The task is to find the biaxial strain in the (0001) plane at which the volume per atom of Se (P3_221) reaches 23.653 Å³, within 0.060 Å³. Calculations with PBE+D3(BJ) in GPAW 26.7.0 answer it. Only -1.6, -0.8, 0, +0.8 and +1.6 % can be used. Other settings are not available for runs.

The opening run uses -0.8 %. It yields 23.926 Å³. The value so far is too high. It is known that stretching a crystal usually gives it more volume. The next setting is therefore -1.6 %. It gives 23.652 Å³. The target is met. The search ends here, after two runs. By interpolation, the setting for exactly 23.653 Å³ is about -1.597 %.